# Search among crystals of space group Fmmm for a set density

This memo tracks a search over 17 crystals of space group Fmmm. Target density: 3.73 g/cm³, within 0.50 g/cm³. Runs use PBEsol in Quantum ESPRESSO, one crystal at a time.

For every candidate, the mean atomic mass is known in advance. It is given below.

| candidate | mean atomic mass (u) |
|---|---|
| ReMo2 | 126 |
| TiTaN2O | 55 |
| Al2Ge3 | 54 |
| ReW2 | 185 |
| WMo6 | 109 |
| AgRe2 | 160 |
| MnFe2Co2 | 57 |
| Ta2W3 | 183 |
| Al3Mo2 | 55 |
| WMo4 | 114 |
| Cs2Pd3Se4 | 100 |
| LaTaN2O | 73 |
| CrFe2 | 55 |
| SrGa4 | 73 |
| Fe2Co | 57 |
| Rb2Ni3S4 | 53 |
| Nb6W | 106 |

Guide for the choice: among crystals of space group Fmmm, a higher mean atomic mass has mostly come with a higher density in earlier results.

First candidate: MnFe2Co2. Its density is 8.64 g/cm³.

Too high. Next is a crystal with a lower mean atomic mass: Rb2Ni3S4, at 53 u. It gives 4.06 g/cm³.

That matches the target of 3.73 g/cm³. This is the crystal sought.